We searched 9 crystals of space group P-4m2 for an elastic constant C11 of 278 GPa (within 4 GPa). The elastic constant C11 of each candidate was computed in turn with PBEsol in CP2K 2026.2. Earlier calculations give the formation energy for every candidate, as summarised in the following table.

```
candidate  formation energy (eV/atom)
Zn2SeO                        -0.9262
HfAlTlBi2                      0.1522
SiGe3                          0.0172
Al2SbAs                       -0.2362
HfAlTlP2                      -0.2474
HfGeO4                        -2.4717
SiPb3                          0.4190
SiSn3                          0.1233
Cd2SeO                        -0.7236
```

In earlier results for crystals of space group P-4m2, candidates with a higher formation energy mostly had a lower elastic constant C11, so we let the formation energy steer the search.

For SiGe3, the first candidate, we obtain 145 GPa.

Since the value is too low, the next candidate should have a lower formation energy. We chose Zn2SeO, with -0.9262 eV/atom, and found 157 GPa.

This is too low, so we turn to a crystal with a lower formation energy: HfGeO4, whose formation energy is -2.4717 eV/atom. It gives 279 GPa.

The result falls within the tolerance, so this is the crystal the search was after.